Which pressure gives AlGaIn2S6 (P-6m2) a minimum direct gap of 0.35 eV, within 0.01 eV? To find out, we ran PBE calculations in CP2K 2026.2 at several settings. Before these calculations, all structures were relaxed with r2SCAN. The available settings for this search are 0, 0.5, 1, 1.5 and 2 GPa, so the answer has to be taken from these alone.

A first calculation at 0 GPa gives a value of 0.28 eV. Since the value from the first run is too low and that run already used the end of the range, every remaining candidate lies on one side. The next candidate, 0.5 GPa, gives 0.32 eV. From a straight line through the latest two values, the target falls at roughly 0.87 GPa. Running the nearest setting, 1 GPa, gives 0.35 eV. This is within the tolerance, and the search ends with three runs in total.